Finding the biaxial strain in the (0001) plane at which TaV2MoO6 (R3) reaches a target maximum atomic spin moment

At which biaxial strain in the (0001) plane does the maximum atomic spin moment of TaV2MoO6 (R3) come to 1.425 μB, within 0.007 μB? This is determined with LDA in SIESTA. Structural relaxation was carried out beforehand with r2SCAN. Runs exist for -1.6, -0.8, 0, +0.8 and +1.6 % and for no other setting.

At 0 %, the first run yields 1.460 μB. The value is too high. Since a single run gives no direction, a second run follows at +1.6 %, giving 1.540 μB.

A linear estimate from the last two runs puts the target at about −0.70 %. The nearest setting available is −0.8 %, which gives 1.429 μB. This meets the target within tolerance, which ends the search.